On the thickness of a hydrogen-capped film with (11-20) faces at which Si3Ge (R3m) attains a set band gap

At which thickness of a hydrogen-capped film with (11-20) faces does the band gap of Si3Ge (R3m) come to 1.09 eV, within 0.06 eV? Calculations with PBEsol, run in GPAW 26.7.0, are used to answer this. The available settings are limited to 3.9, 5.8, 7.8 and 9.7 Å.

At 3.9 Å, the first result is 2.05 eV. An extreme setting was used first and produced a result above the target. Only one side of the range is left to search. 5.8 Å gave 1.39 eV. The last step went the right way, but not far enough. Further on, 9.7 Å gives 0.93 eV. The target lies between the results at 5.8 Å and 9.7 Å. Next, 7.8 Å is run, between the two, giving 1.09 eV. With 1.09 eV at 7.8 Å, the target of 1.09 eV is reached. Total: four runs.